I wanted to find the strain along [100] under uniaxial stress at which Al4InSbAs4 (Imm2) has a density of 4.124 g/cm³ (tolerance 0.004 g/cm³), so I ran MACE with MACE-MPA-0 at several settings. I can't choose the setting freely. The runs can be done at -2.4, -1.2, 0, +1.2 and +2.4 % and at no other values.

The first calculation was at 0 %. It came out at 4.164 g/cm³. The last result was too high, and since stretching a crystal usually lowers its density, +2.4 % was the sensible next setting. That run gave 4.124 g/cm³. This is close enough to 4.124 g/cm³, and the search ended with that run.